Which of 13 crystals that contain silicon has a minimum direct gap of 2.84 eV, within 0.20 eV? The minimum direct gap is calculated for one candidate at a time with PBEsol in VASP.

The candidates and their known mean atomic mass are as follows:

| candidate | structure | mean atomic mass (u) |
|---|---|---|
| WSiO4 | I4_1md | 46.0 |
| Si2Sn | I-4m2 | 58.3 |
| ZnCdCu4Si2Se8 | Pm | 70.0 |
| ZrSi2GeO8 | P3 | 29.0 |
| SiGeO4 | I-4 | 27.5 |
| SiGe4 | R-3m | 63.7 |
| Ag2SiF6 | Fm-3m | 39.8 |
| Hf2SiGeO8 | Cmmm | 48.8 |
| Zr2SiGeO8 | C2/m | 34.3 |
| SnSiO4 | P-6m2 | 35.1 |
| VCoSi | half-Heusler | 46.0 |
| TiSi3O8 | R3m | 21.7 |
| Ti3SiO8 | R-3 | 25.0 |

In crystals that contain silicon, mean atomic mass and minimum direct gap mostly move in opposite directions, according to earlier results. So a higher mean atomic mass points to a smaller minimum direct gap. This guides the choice.

The search starts with SiGeO4. The result is 4.80 eV.

The result lies above the target. Next is WSiO4, with a higher mean atomic mass of 46.0 u. It gives 0.34 eV.

By a straight line through the last two results, the target lies near a mean atomic mass of 35.6 u. SnSiO4 comes closest among the rest (35.1 u) and gives 2.78 eV.

This is the crystal that was sought. The search ends.